At what pressure does the mean nearest-neighbour distance of CaZrO3 (cubic perovskite) reach 2.2220 Å, to within 0.0008 Å? In this example we answer that question with rigid-ion Morse calculations in LAMMPS 22 Jul 2025. We are limited to a fixed set of settings here, namely 0, 1.5, 3 and 4.5 GPa, so no other values can be chosen.

Our first calculation is at 0 GPa. The result is 2.2330 Å. At the moment the value is too high. It helps to recall that pressure usually brings the atoms closer together. Following this, we choose 3 GPa, and the result is 2.2215 Å. That falls within the tolerance, and the search is complete.